# Searching films with (100) faces that contain oxygen for a target ionisation energy

Among 12 films with (100) faces that contain oxygen, the aim is to find one with an ionisation energy of 2.983 eV, within 0.200 eV, by calculating the ionisation energy with HSE06 in VASP for one candidate after another. Prior to the calculations, r2SCAN was used to relax the crystal structures. Listed below is the band gap of each candidate, taken from earlier calculations.

\begin{tabular}{lrrr}
\hline
candidate & crystal structure & film & band gap (eV) \\
\hline
Sr2ZrTiO6(100) & I4/m & 11.2 Å & 4.514 \\
WO3(100) & P4/ncc & 5.2 Å & 4.282 \\
PbO2(100) & rutile & 10.0 Å & 1.160 \\
HfSiO4(100) & P-42\_1m & 9.0 Å & 6.380 \\
HfNbO4(100) & P-42\_1m & 9.6 Å & 0.991 \\
ThSO(100) & P4/nmm & 9.8 Å & 2.919 \\
TiGeO4(100) & I-4m2 & 7.4 Å & 4.623 \\
Zn2AgBO4(100) & I-42m & 4.7 Å & 2.549 \\
ThSeO(100) & P4/nmm & 8.0 Å & 2.661 \\
Sr2Ca2BiSbO(100) & I4mm & 9.5 Å & 0.464 \\
LaCuSeO(100) & P4/nmm & 6.0 Å & 1.855 \\
ZrO2(100) & P4\_2/mnm & 9.7 Å & 5.578 \\
\hline
\end{tabular}

Among films with (100) faces that contain oxygen, a larger band gap has mostly gone with a higher ionisation energy in earlier results, and this guides the search. To begin with, ZrO2(100) is calculated and yields 8.581 eV. That is too high, so a crystal with a smaller band gap comes next: Sr2Ca2BiSbO(100), whose band gap is 0.464 eV. It gives 2.856 eV. The crystal thus meets the target within the tolerance, and the search ended.